Runs with PBEsol in the unnamed code are made on 10 crystals that contain silicon, one candidate at a time, to find one with a maximum zone-centre phonon frequency without LO shift of 321.88 cm⁻¹ to within 20.00 cm⁻¹. The volume per atom of each candidate is known from earlier calculations:

```
candidate,structure,volume per atom (Å³)
Ta4Si3Ge,Pmmm,15.65
Si3N4,P6_3/m,10.47
Tl2SiI5Br,I4mm,34.28
TaSiC2,P-6m2,11.69
CoSi2,fluorite,12.49
Ti4SiC3,P6_3/mmc,11.29
PtIrSi,half-Heusler,14.80
CrSi2,fluorite,14.60
TaRu3Si2,P4/mmm,13.32
Li2SiPb,P6_3/mmc,21.72
```

Among crystals that contain silicon, a larger volume per atom has mostly gone with a lower maximum zone-centre phonon frequency without LO shift in earlier results. The search uses this as a guide.

Starting with TaRu3Si2: 419.12 cm⁻¹. That is too high, so a crystal with a larger volume per atom is next: Ta4Si3Ge, whose volume per atom is 15.65 Å³. It gives 403.89 cm⁻¹. Too high. Moving to a larger volume per atom, we try Li2SiPb (21.72 Å³), which gives 352.17 cm⁻¹. Since that is too high, Tl2SiI5Br is run next for its larger volume per atom (34.28 Å³). It gives 325.18 cm⁻¹. This crystal meets the target of 321.88 cm⁻¹, so no further candidates need checking.